The aim was to identify, among 9 crystals that contain gallium, a crystal whose isotopically pure lattice thermal conductivity at 300 K equals 9.7 W/(m K) to within 2.0 W/(m K). Calculations at the r2SCAN level were run with the unnamed plane-wave code for one candidate at a time.

Known values of the mean atomic mass for the candidates are listed as follows.

| candidate | structure | mean atomic mass (u) |
|---|---|---|
| Ga3InAs2P2 | P3m1 | 67 |
| AlGa3InP5 | R3m | 51 |
| Ga3AsP2 | P-4m2 | 58 |
| Ga5InP6 | P3m1 | 54 |
| GaIn6Sb7 | R3m | 115 |
| AlGa3InN5 | R3m | 42 |
| AlGa3InAs5 | R3m | 73 |
| Al3GaIn2N6 | P3m1 | 39 |
| AlGa4N5 | R3m | 38 |

Since, for crystals that contain gallium, a higher mean atomic mass has mostly been accompanied by a lower isotopically pure lattice thermal conductivity at 300 K in earlier results, candidates are chosen with this in view.

1. The search was started with Ga5InP6. Its isotopically pure lattice thermal conductivity at 300 K was found to be 52.9 W/(m K).
2. A result above the target was obtained, so AlGa3InAs5 was selected, having a higher mean atomic mass of 73 u. The calculation gave 21.1 W/(m K).
3. The value exceeds the target. Accordingly, GaIn6Sb7, whose mean atomic mass is higher at 115 u, was calculated next and yielded 11.1 W/(m K).

This crystal is therefore the one that was sought, and the search is ended.